The question here concerns ZrSnPb2O6 (Pmm2): for what biaxial strain in the (001) plane is its in-plane stress equal to -0.69 GPa, within 0.20 GPa? I address it with PBE, as implemented in CP2K. The available data are limited to the settings -1, -0.5, +0.5 and +1 %.

The first run, at +1 %, gives 1.96 GPa.

The search has so far produced a value that is too high. As more stretching needs more tensile stress, the setting to try next is -0.5 %. Its result is -0.77 GPa.

This meets the target of -0.69 GPa within the tolerance, which concludes the search.